Searching crystals of space group P-4m2 for a target longitudinal speed of sound

The aim is to find, among 10 crystals of space group P-4m2, a crystal whose longitudinal speed of sound is 6.5 km/s within 0.1 km/s. We use MACE-MPA-0 in MACE 0.3.16 and calculate one candidate at a time. Earlier calculations give the mean nearest-neighbour distance for every candidate, as listed here.

| candidate | mean nearest-neighbour distance (Å) |
|---|---|
| Mg2Co3Cu3C2 | 2.06 |
| FeCo2Ni4Pt | 2.51 |
| Al2GaIn3Sb6 | 2.74 |
| TiFeNi3Pt3 | 2.62 |
| MgZnO2 | 1.99 |
| TiCo3Rh3Mo | 2.62 |
| Al2SbP | 2.48 |
| Nb2Co3Ir3 | 2.67 |
| Al2AsP | 2.41 |
| Mn2Ni3Au3 | 2.68 |

Among crystals of space group P-4m2, a larger mean nearest-neighbour distance has in earlier results mostly gone with a lower longitudinal speed of sound, and we use this to pick the next candidate.

We start with Mn2Ni3Au3, which gives 4.2 km/s. Too low, so we pick a smaller mean nearest-neighbour distance. For Mg2Co3Cu3C2, with 2.06 Å, we get 6.1 km/s. That falls short. A crystal with a smaller mean nearest-neighbour distance is next, namely MgZnO2 at 1.99 Å, giving 6.6 km/s. The search ends here, since this crystal is the one sought.